**Selection by formation energy from crystals of space group Cm**

I ask which of 8 crystals of space group Cm has a formation energy of -0.55 eV/atom, within 0.09 eV/atom, and calculate the formation energy for one candidate at a time with PBE in VASP.

The following table collects the volumes per atom of the candidates, taken from earlier calculations.

| candidate | volume per atom (Å³) |
|---|---|
| Zr2TiPb3O9 | 14.29 |
| TaW2Si5Ge | 14.31 |
| Ga4TeSe2S | 25.41 |
| Y2VAlO7 | 14.40 |
| HfIn2GeO7 | 14.54 |
| Al4Ga2InAs6P | 23.96 |
| ZrHfPb2O6 | 14.83 |
| In4BSb5 | 32.15 |

In earlier results for crystals of space group Cm, crystals with a larger volume per atom mostly had a higher formation energy. I rely on this when picking the next candidate.

Ga4TeSe2S comes first and gives -0.38 eV/atom.

The value exceeds the target. Next comes Al4Ga2InAs6P, with a smaller volume per atom of 23.96 Å³, and it gives -0.41 eV/atom.

Too high. I therefore pick ZrHfPb2O6, whose volume per atom is smaller at 14.83 Å³, and obtain -2.55 eV/atom.

The search ends without a match. From the results so far and the rule that guided the search, the wanted crystal should have a volume per atom between 14.83 Å³ and 23.96 Å³, but none of the untried candidates falls in that range. The closest result was that of Al4Ga2InAs6P, at -0.41 eV/atom.